Among 10 crystals that contain aluminium, one with an effective hole mass of 1.074 mₑ, within 0.040 mₑ, is sought. Candidates are calculated one at a time with AM05 in VASP. The calculations start from structures already relaxed with PBE.

The table lists the minimum direct gap for each candidate, taken from earlier calculations.

<table>
<tr><th>candidate</th><th>minimum direct gap (eV)</th></tr>
<tr><td>LuYAl2O6 (P4/mmm)</td><td>3.54</td></tr>
<tr><td>La2YAl3O9 (Cmmm)</td><td>3.42</td></tr>
<tr><td>Al2GaAs2P (Cm)</td><td>1.58</td></tr>
<tr><td>AlB5P6 (Cm)</td><td>1.35</td></tr>
<tr><td>AlIn5P6 (Cm)</td><td>0.82</td></tr>
<tr><td>LuYAl2O6 (P-3m1)</td><td>3.82</td></tr>
<tr><td>LuYAl2O6 (Imm2)</td><td>4.45</td></tr>
<tr><td>ScAlO3 (R3c)</td><td>4.76</td></tr>
<tr><td>Al4GaAs5 (Imm2)</td><td>1.35</td></tr>
<tr><td>AlGa2As3 (Cm)</td><td>0.48</td></tr>
</table>

Within crystals that contain aluminium, minimum direct gap and effective hole mass mostly rise together in earlier results, with a larger minimum direct gap giving a larger effective hole mass. This guides which candidate comes next. Al2GaAs2P comes first. Its effective hole mass is 0.216 mₑ. The value falls short, so the next candidate has a larger minimum direct gap: ScAlO3 (4.76 eV), giving 1.095 mₑ. Its result matches the target of 1.074 mₑ within the tolerance, and the search stops after two runs.